# The pressure at which In2Ge2O7 (C2/m) reaches a given minimum direct gap

This part of the data set asks at which pressure the minimum direct gap of In2Ge2O7 (C2/m) reaches 2.02 eV, within 0.02 eV. The answer comes from calculations with PBEsol in GPAW 26.7.0. Calculations exist at 0, 1.5, 3 and 6 GPa. Settings in between were not run.

The first run, at 0 GPa, gives 1.96 eV. The search started at one end of the available settings. That first value is too low, so the remaining candidates all lie on one side, and 1.5 GPa comes next. Its result is 2.05 eV. Between the neighbouring settings 0 GPa and 1.5 GPa, the result passes through the target of 2.02 eV. Neither of the two results is within the tolerance, however, so no setting is accepted. The closest result comes from 1.5 GPa and is 2.05 eV. A linear estimate places the target at about 1.0 GPa.